Biaxial strain in the (0001) plane needed for the target mean nearest-neighbour distance of Zn3Te2Se (P3m1)

We look for the biaxial strain in the (0001) plane at which Zn3Te2Se (P3m1) has a mean nearest-neighbour distance of 2.522 Å, within 0.002 Å. All runs use PBEsol in VASP 6.6.1. Calculations can be run at -2, -1, 0, +1 and +2 % and at no other settings.

The first run, at 0 %, gives 2.542 Å. The value so far is too high. Since stretching a crystal usually moves its atoms apart, the next run used -2 %, which gave 2.522 Å. The target, 2.522 Å, is met within tolerance. Search complete.